**Finding a crystal with a wanted longitudinal speed of sound among crystals of space group Pm-3m**

In this example, the question is which of 9 crystals of space group Pm-3m has a longitudinal speed of sound of 6.57 km/s, within 0.10 km/s. We calculate the longitudinal speed of sound for one candidate at a time, using PET-OMat-S in UPET 0.3.1.

The following table shows the mean atomic mass of each candidate, known in advance.

| candidate | mean atomic mass (u) |
|---|---|
| MgZn3O4 | 36 |
| La3CoBr3 | 102 |
| Ba3SrO4 | 70 |
| Al8Pt3Ru5 | 82 |
| Sc3TlC | 70 |
| SrCo3O4 | 41 |
| EuB6 | 31 |
| La3InB | 108 |
| Ti3CdC | 54 |

Here a trend helps: among crystals of space group Pm-3m, a higher mean atomic mass mostly goes with a lower longitudinal speed of sound, according to earlier results. This guides which candidate to try next.

Starting with Al8Pt3Ru5, the calculation yields 5.96 km/s. Because the result is too low, we choose Ba3SrO4, whose mean atomic mass of 70 u is lower. Its result is 4.66 km/s. The result for Ba3SrO4 moved away from the target, against the rule of thumb. So mean atomic mass is not all that counts, and the search continues. Because the result is too low, we choose MgZn3O4, whose mean atomic mass of 36 u is lower. Its result is 6.56 km/s. That value is close enough to the target of 6.57 km/s, and this crystal is the one the search was after. It took three runs.